# The minimum direct gap across crystals that contain selenium and a match to the target

The question was which of these 11 crystals that contain selenium reaches a minimum direct gap of 2.13 eV, give or take 0.07 eV. I worked through them one by one with PW91 in PySCF 2.15.1. All structures had been relaxed with PBE first, and I used them as they were. For guidance I used the known mean atomic mass of each candidate, given in this table.

\begin{tabular}{lr}
\hline
candidate & mean atomic mass (u) \\
\hline
Cd4TeSe2S (Pm) & 95.91 \\
BaAg2SnSe4 (I222) & 98.46 \\
HgSe (P3\_221) & 139.78 \\
Ge6Te3Se2S (C2/m) & 84.05 \\
GeSeS (Cc) & 61.22 \\
MgSe (rock salt) & 51.64 \\
ZnSe (wurtzite) & 72.18 \\
SnSe2 (I-42d) & 92.22 \\
BaLi2SnSe4 (I-42m) & 73.23 \\
CaPbSe2 (P4/mmm) & 101.31 \\
Pb5Te4Se (I4/mmm) & 162.54 \\
\hline
\end{tabular}

Among crystals that contain selenium, a higher mean atomic mass has mostly gone with a smaller minimum direct gap in earlier results. I let that steer which candidate to try. The first crystal I calculated was BaAg2SnSe4, which gave 0.37 eV. As the last result was too low, the search moved to a lower mean atomic mass and took MgSe (51.64 u), giving 2.36 eV. Following a straight line through the last two results, the target lies at a mean atomic mass of about 57.05 u. The nearest crystal left is GeSeS (61.22 u), and its result was 2.00 eV. After three runs, I have to stop the search without a match. Going by the results so far and the rule I used to pick candidates, the crystal we want should have a mean atomic mass between 51.64 u and 61.22 u, but none of the candidates I haven't tried yet falls in that range. The closest I got was GeSeS's, at 2.00 eV.